Control of the density of NbMo2 (CdI2 type) by biaxial strain in the (0001) plane

The aim was to find the biaxial strain in the (0001) plane that brings the density of NbMo2 (CdI2 type) to 9.496 g/cm³, within 0.020 g/cm³. The calculations used PBEsol in CP2K. No setting other than 0, +1.2, +2.4 and +3.6 % is accessible to the calculations.

At 0 %, the first calculation gave 9.757 g/cm³. So far the result is too high. It is known that stretching a crystal usually lowers its density. The search therefore moves to +2.4 %. There the value is 9.545 g/cm³.

A further step in the same direction, to +3.6 %, gave 9.427 g/cm³. No available setting meets the tolerance. The results for +2.4 % and +3.6 %, two adjacent settings, lie on either side of 9.496 g/cm³. The better of these is +2.4 %, giving 9.545 g/cm³. Interpolating linearly between them, the target would be reached at about +2.9 %.